### Choosing the strain along [001] under uniaxial stress that gives NiGe (Pnma) a target mean nearest-neighbour distance

The task: find the strain along [001] under uniaxial stress at which NiGe (Pnma) has a mean nearest-neighbour distance of 2.320 Å, give or take 0.001 Å. Each trial is an r2SCAN calculation run in the unnamed plane-wave code. Keep in mind that results can be obtained for -2, -1, 0, +1 and +2 % only, so those are the settings we can check.

We start at 0 %. The result is 2.324 Å.

The value so far is too high. Since stretching a crystal usually moves its atoms apart, the next setting should be -2 %. It gives 2.320 Å. This meets the target of 2.320 Å within the tolerance, which took two runs in all.